## Search over pressure for a wanted lattice parameter b of TaNbV2Si4 (Pmmm)

At which pressure does the lattice parameter b of TaNbV2Si4 (Pmmm) reach 4.36 Å within 0.01 Å? Determined by calculations with PET-OMat-S in UPET. Only the settings 0, 4, 8 and 12 GPa are available for runs.

At 0 GPa: 4.47 Å.

Current value: too high. Because pressure usually shortens the lattice parameters, the search moves to 8 GPa and obtains 4.36 Å.

That matches 4.36 Å within tolerance, and the search stops here, after two runs.